### Locating the biaxial strain in the (001) plane at which Mn3Co2Ni (P4/mmm) attains a target volume per atom

Using the unnamed code at the PBE level, we search for the biaxial strain in the (001) plane at which Mn3Co2Ni (P4/mmm) attains a volume per atom of 11.760 Å³, to within 0.020 Å³. The search is restricted to the discrete settings -1.6, -0.8, 0, +0.8 and +1.6 %.

The first calculation, at 0 %, gives 11.942 Å³. The present value is too high. Because stretching a crystal usually gives it more volume, the appropriate next setting is −0.8 %, and this yields 11.850 Å³. A linear estimate from the two latest runs gives approximately −1.58 %. Running at the nearest available setting, −1.6 %, yields 11.763 Å³. The result agrees with 11.760 Å³ to within the tolerance, so the search ends here, after three runs in total.